This search uses PBEsol in VASP to calculate the formation energy of 14 crystals of four elements, one at a time, until one comes to -2.1023 eV/atom within 0.1000 eV/atom. The mean atomic mass of each candidate is already known and is listed below.

| candidate | mean atomic mass (u) |
|---|---|
| Al3GaIn4As8 (I-4m2) | 75.6 |
| NiPt6IrSi8 (Cm) | 102.9 |
| K3Mo2ClO7 (P6_3/mmc) | 35.1 |
| Rb2NbSbO6 (Fm-3m) | 48.2 |
| TiTa2Nb2N5 (P-6m2) | 66.6 |
| Au2HgSiTe4 (I-42m) | 141.6 |
| Hf2TiNbO8 (Cmmm) | 52.1 |
| BaMgSn2O6 (P4/mmm) | 49.5 |
| ZrHf2Ti2N5 (I4/mmm) | 61.4 |
| Al2Ga4Sb3As3 (P3m1) | 76.9 |
| MgAg2SiO4 (I-4) | 41.5 |
| SrTi2PbO6 (I-42m) | 48.7 |
| CaZrNi6B (P4mm) | 54.9 |
| K2NbVO6 (Pm) | 31.8 |

The choice is guided by a trend seen earlier for crystals of four elements: those with a higher mean atomic mass tend to have a higher formation energy. The search opens with Al3GaIn4As8, and the result is -0.2856 eV/atom. Too high, so the next pick has a lower mean atomic mass. That is K2NbVO6, at 31.8 u, and it comes out at -2.4636 eV/atom. Using a linear estimate, a mean atomic mass of about 39.1 u should hit the target. The best match left is MgAg2SiO4, with 41.5 u, and its result is -1.7959 eV/atom. The last two results, taken on a straight line, suggest a mean atomic mass of roughly 37.0 u. Nearest to that among the rest is K3Mo2ClO7 (35.1 u), giving -2.0999 eV/atom. This crystal meets the target, so the search is done.